The aim is to find, among 11 crystals that contain aluminium, one with a Debye temperature of 316.92 K (tolerance 10.00 K). Each candidate is calculated in turn with PBE in VASP 6.6.1. Candidates with their known mean atomic mass:

| candidate | mean atomic mass (u) |
|---|---|
| AlAs (wurtzite) | 51.0 |
| AlGa3Sb2P2 (Amm2) | 67.7 |
| GaAlP2 (R3m) | 39.7 |
| Al4SbAs2P (Cm) | 51.3 |
| HfAl2GeO6 (P4/mmm) | 40.1 |
| Sc4Al3Ru (Im-3m) | 45.2 |
| Al2GaSb2As (P3m1) | 73.7 |
| AlInO3 (P6_3/mmc) | 38.0 |
| AlInBiAs (Pmm2) | 106.4 |
| Al4SbAs3 (R3m) | 56.8 |
| LuAlGa2O6 (R3) | 43.7 |

In crystals that contain aluminium, the mean atomic mass and Debye temperature have mostly moved in opposite directions in earlier results: a higher mean atomic mass, a lower Debye temperature. That is used to pick the next candidate. The calculated Debye temperature of Al4SbAs3, the first candidate, is 350.36 K. Above target, so the next candidate has a higher mean atomic mass: AlGa3Sb2P2 at 67.7 u. It gives 323.35 K. This crystal meets the target within the tolerance. Total: two runs.